Finding the biaxial strain in the (001) plane that gives KNbO3 (cubic perovskite) a chosen volume per atom

This section searches for the biaxial strain in the (001) plane that brings the volume per atom of KNbO3 (cubic perovskite) to 13.24 Å³, to within 0.03 Å³, using PBE calculations in Quantum ESPRESSO 7.5. Only the settings 0, +1, +2 and +3 % are available for runs.

At 0 %, the first run yields 13.02 Å³. It is known that stretching a crystal usually gives it more volume. As the value obtained so far is too low, the search moves to +2 %, and the result there is 13.45 Å³. Drawing a straight line through the two latest points puts the target at roughly +1.0 %. At +1 %, the nearest available setting, the result is 13.24 Å³. The target, 13.24 Å³, is reached within the tolerance, so the search ends.